So here's the problem: of 11 crystals that contain germanium, which one has an elastic constant C11 of 332.9 GPa, to within 9.0 GPa? We'll compute the elastic constant C11 one candidate at a time, with PBE in the unnamed code.

Each candidate's volume per atom is already known from earlier calculations, and the table shows them.

```json
[
  {"candidate": "GePb2 (I-4m2)", "volume per atom (Å³)": 36.853},
  {"candidate": "GeSnO4 (I4_1/a)", "volume per atom (Å³)": 10.825},
  {"candidate": "Ge3Sn3P8 (R3)", "volume per atom (Å³)": 23.043},
  {"candidate": "Ge3TeS2 (P-3m1)", "volume per atom (Å³)": 22.310},
  {"candidate": "SiGe2 (fluorite)", "volume per atom (Å³)": 20.044},
  {"candidate": "GeSnN2 (R-3m)", "volume per atom (Å³)": 13.269},
  {"candidate": "GaAuGeSe4 (I-4)", "volume per atom (Å³)": 25.893},
  {"candidate": "Li2CdGeSe4 (I-42m)", "volume per atom (Å³)": 25.201},
  {"candidate": "ZnIn2GeO6 (P-6m2)", "volume per atom (Å³)": 12.480},
  {"candidate": "Ge3As4 (P-43m)", "volume per atom (Å³)": 24.049},
  {"candidate": "GeSn4C3 (P-43m)", "volume per atom (Å³)": 19.414}
]
```

The choice is guided by earlier results for crystals that contain germanium, in which a larger volume per atom mostly came with a lower elastic constant C11. So we try GePb2 first, and the elastic constant C11 is 42.6 GPa. The value is below the target, so we move to ZnIn2GeO6, with its smaller volume per atom of 12.480 Å³. It gives 207.6 GPa. The result is below the target, so we pick a crystal with a smaller volume per atom, namely GeSnO4 at 10.825 Å³, and get 334.4 GPa. Since the result is within the tolerance of the target value, this is the crystal we wanted.